# Which strain along [11-20] under uniaxial stress gives In2Se3 (P-3m1) the wanted uniaxial stress

Problem: at which strain along [11-20] under uniaxial stress does the uniaxial stress of In2Se3 (P-3m1) reach 1.0 GPa, within 0.1 GPa? I answer this with rVV10 calculations in the unnamed code. I can only carry out calculations at -1.6, -0.8, +0.8 and +1.6 % and at no other setting.

The first run, at -1.6 %, gives -1.2 GPa. So far the value is too low. From physics, more stretching needs more tensile stress. I therefore continue with -0.8 %, and the result is -0.6 GPa. A straight line through the last two runs reaches the target at about +1.33 %. The nearest available setting is +1.6 %, which gives 1.0 GPa. This satisfies the tolerance, so no further run is needed.